Calculations with PET-MAD-S 1.6 in UPET are run on 11 crystals of space group I-42d, one after the other, until one has a shear modulus of 82 GPa within 3 GPa.

The following table gives the mean nearest-neighbour distance of every candidate. The values come from earlier calculations.

| candidate | mean nearest-neighbour distance (Å) |
|---|---|
| ZnSnSb2 | 2.688 |
| AgGaS2 | 2.356 |
| GaCuSe2 | 2.417 |
| CuSbN2 | 2.038 |
| Ge2SnN4 | 1.877 |
| YCuS2 | 2.411 |
| CuBiN2 | 2.075 |
| GaAgTe2 | 2.683 |
| GaCuS2 | 2.296 |
| TlAgS2 | 2.549 |
| CuAsN2 | 1.877 |

For crystals of space group I-42d, a larger mean nearest-neighbour distance mostly goes with a lower shear modulus. The choice of candidate follows this.

TlAgS2 is calculated first. The shear modulus is 13 GPa. The result falls short of the target. We move to Ge2SnN4, with a smaller mean nearest-neighbour distance of 1.877 Å, and get 83 GPa. That is within the tolerance, so this crystal is the one sought. The search took two runs.